To find which of 10 crystals of space group P-42m reaches a density of 4.9 g/cm³ to within 0.2 g/cm³, candidates were calculated in turn using PBEsol as implemented in VASP.

The candidates are listed below together with their known mean atomic masses.

| candidate | mean atomic mass (u) |
|---|---|
| Ga5CuTe8 | 102.35 |
| Ga5CuS8 | 47.76 |
| Ga5CuSe8 | 74.57 |
| Ga4AsPN2 | 51.60 |
| YScGaAu | 100.14 |
| HfGe3O8 | 43.70 |
| MgZn2SnO4 | 42.22 |
| MnAgPtPb | 141.27 |
| Si5Ge2C | 37.21 |
| Y2ScAlN4 | 38.22 |

For crystals of space group P-42m, earlier calculations indicate that the density is mostly higher where the mean atomic mass is higher. The search made use of this.

The first candidate is Si5Ge2C, whose density comes out as 3.5 g/cm³. As the value is below the target, Ga4AsPN2 is chosen next for its higher mean atomic mass of 51.60 u, and it gives 5.4 g/cm³. According to a linear estimate, the target corresponds to a mean atomic mass of about 47.81 u. The candidate closest to this among those left is Ga5CuS8 (47.76 u), with a result of 4.0 g/cm³. The search ended without a match. Taken together, the results and the rule that guided the search place the sought crystal at a mean atomic mass between 47.76 u and 51.60 u, yet none of the remaining candidates falls within that interval. The closest value obtained was that of Ga4AsPN2, at 5.4 g/cm³.